### Finding the share of Cd replaced by Zn that gives CdO (rock salt) the volume per atom we want

You wanted to know at which share of Cd replaced by Zn CdO (rock salt) has a volume per atom of 10.7 Å³, to within 0.2 Å³. I ran PBEsol in VASP 6.6.1 at several settings to find out. Only 0, 25, 50, 75 and 100 % are available as settings for these runs.

The first run, at 100 %, gave 9.8 Å³. Because the starting run was at the edge of the settings and fell short, the candidates narrowed to one side. Running 50 % gave 11.6 Å³. From a linear estimate through the last two runs, the target should be at about 75 %. At 75 %, the nearest available setting, the result was 10.7 Å³. With that, the target of 10.7 Å³ is met within the tolerance, and the search is done.